Looking through crystals that contain zinc for a set value of minimum direct gap

Runs with r2SCAN in GPAW 26.7.0 are made on 9 crystals that contain zinc, one candidate at a time, to find one with a minimum direct gap of 1.10 eV to within 0.05 eV. The crystal structures had been relaxed beforehand with PBE.

Known values of mean atomic mass for all candidates:

\begin{tabular}{lrr}
\hline
candidate & structure & mean atomic mass (u) \\
\hline
Mg2ZnCdSe4 & P4mm & 67.8 \\
MgZn2O3 & P3m1 & 33.8 \\
Y2ZnSe4 & spinel & 79.9 \\
Zn3CdO4 & Amm2 & 46.6 \\
ZnCdO2 & P3m1 & 52.4 \\
Zn4GaInO7 & P6\_3/mmc & 42.9 \\
MgZnIn4O8 & F-43m & 48.4 \\
CaZn3O4 & Amm2 & 37.5 \\
ZnCdO2 & R3m & 52.4 \\
\hline
\end{tabular}

For crystals that contain zinc, earlier data show a smaller minimum direct gap mostly accompanying a higher mean atomic mass. That trend informs which candidate comes next.

First up is Zn3CdO4, which gives 0.70 eV. Below target, hence a candidate with a lower mean atomic mass: MgZn2O3, with 33.8 u, giving 1.69 eV. Linear estimate from the last two results: a mean atomic mass of about 41.4 u. The closest remaining candidate is Zn4GaInO7, at 42.9 u, which gives 1.38 eV. Stopping here. The target was 1.10 eV, and the results together with the guiding rule put the mean atomic mass between 42.9 u and 46.6 u. No candidate still to be tried falls within that window. The nearest we got was Zn4GaInO7's value of 1.38 eV.